Calculations with r2SCAN in VASP are used to find the strain along [001] under uniaxial stress at which the uniaxial stress of Ba3ZrTi2O9 (P4mm) comes to −1.98 GPa, within 0.20 GPa. Calculations can be run only at the settings -1, -0.5, +0.5 and +1 %, so the answer has to be taken from among these values.

The result of the first run, at −0.5 %, is −0.87 GPa. Here the value is too high, and more stretching needs more tensile stress. This points to −1 % as the next setting, which yields −1.96 GPa. Since this falls within the tolerance, the search is complete after two runs.